# Tuning ZrB2 (P6/mmm) to a chosen lattice parameter c by varying the share of Zr replaced by Al

The question here is at which share of Zr replaced by Al the lattice parameter c of ZrB2 (P6/mmm) reaches 3.5501 Å, within 0.0030 Å. We answer it with r2SCAN calculations in VASP. Runs can be done at 0, 33.3, 66.7 and 100 %, but not at any setting in between or beyond.

We start at 100 % and get 3.2621 Å.

The value from the first run, taken at one end of the settings, is too low. Settings on one side are all that is left to try. Next comes 66.7 %, giving 3.5147 Å.

We are getting closer but are not there yet. A run further on, at 33.3 %, gives 3.5416 Å.

That moved in the right direction without getting there, so we go on to 0 % and get 3.5489 Å.

That falls close enough to 3.5501 Å, and the search is done.

The following table gathers the runs above, listed in the sequence in which they were performed.

```
share replaced (%)   c (Å)
100                 3.2621
66.7                3.5147
33.3                3.5416
0                   3.5489
```